Worked exercise: setting the lattice parameter c of Ta2O5 (Pbam) through the share of Ta replaced by Nb

Using PBE in VASP, we searched for the share of Ta replaced by Nb at which the lattice parameter c of Ta2O5 (Pbam) equalled 3.616 Å within 0.002 Å. The available settings were 0, 25, 50, 75 and 100 %, and no calculations were made between or beyond them.

A first run was made at 100 %. It gave 3.585 Å.

With the first run at the end of the available range and its result too low, every remaining candidate lay on one side. We took 50 % next and obtained 3.601 Å.

A straight line through the last two runs reached the target at about 3 %. The nearest available setting was 0 %, which gave 3.616 Å.

The value was within the tolerance of the target, which ended the search.